Among 13 crystals of space group Immm, one is sought whose density of states near the Fermi level equals 0.320 states/eV per atom within 0.030 states/eV per atom. Each candidate is calculated in turn with PBEsol in the unnamed plane-wave code. Values of the mean nearest-neighbour distance for the candidates are known from earlier calculations and are collected below.

\begin{tabular}{lr}
\hline
candidate & mean nearest-neighbour distance (Å) \\
\hline
TaAl2N3O & 1.85 \\
Ti2VC3 & 2.10 \\
Rh2Ru & 2.64 \\
Y2Ni2Ge & 2.62 \\
PtRh2 & 2.69 \\
Cu4Pt & 2.51 \\
VMo3 & 2.67 \\
Y2TaP3O & 2.39 \\
CoNi2Si6 & 2.30 \\
In3SbTe2 & 3.02 \\
NbPt2 & 2.78 \\
Hf3CN2 & 2.26 \\
Fe7Co & 2.42 \\
\hline
\end{tabular}

Earlier results for crystals of space group Immm indicate that the mean nearest-neighbour distance and the density of states near the Fermi level mostly rise together. Candidates with a larger mean nearest-neighbour distance are therefore expected to have a higher density of states near the Fermi level. Starting with Fe7Co, the search obtains a density of states near the Fermi level of 0.842 states/eV per atom. Since the result is above the target, a crystal with a smaller mean nearest-neighbour distance is chosen next. This is Ti2VC3, whose mean nearest-neighbour distance is 2.10 Å, and its result is 0.331 states/eV per atom. Since this result is within the tolerance of the target value, the search among the candidates is complete.